# Selecting among crystals of space group Cm by mean nearest-neighbour distance

Which of 9 crystals of space group Cm has a mean nearest-neighbour distance of 2.188 Å, within 0.030 Å? We answer this by calculating the mean nearest-neighbour distance of one candidate after another with PBE in VASP. The mean atomic mass of each candidate is already known and is listed below.

| candidate | mean atomic mass (u) |
|---|---|
| GeSnTeSe | 99.48 |
| Ga3InBiSb2P | 100.93 |
| HfSiN2O | 50.12 |
| Ga6SbAs3PN | 67.49 |
| Sc2AlGa3N6 | 34.18 |
| CsK3Se6 | 72.40 |
| Y2Sc3InP6 | 51.11 |
| SrCaSnPbO6 | 54.96 |
| SrZrO3 | 45.37 |

Earlier results for crystals of space group Cm link a higher mean atomic mass to a larger mean nearest-neighbour distance in most cases, and the candidates are chosen accordingly.

For Ga6SbAs3PN, the first candidate, the mean nearest-neighbour distance comes out as 2.327 Å. Being above the target, the result calls for a lower mean atomic mass. The next candidate, SrCaSnPbO6 at 54.96 u, gives 2.169 Å. This crystal is therefore the one sought, found after two runs.